We look for the share of Ni replaced by Pd that brings the lattice parameter c of Ni3Sn4 (C2/m) to 6.377 Å (tolerance 0.010 Å), using PBEsol in the unnamed code. Runs are possible only at 0, 33.3, 66.7, 83.3 and 100 %.

At 83.3 %, the first result is 6.637 Å.

The value is too high. To learn which way it moves, we run at 66.7 % as well and obtain 6.608 Å.

The last step went the right way but not far enough, so the next run goes on to 33.3 %. It gives 6.494 Å.

The last step helped but did not go far enough. We push on to 0 %, which gives 6.383 Å.

With this result inside the tolerance, the search ends. It takes four runs in all.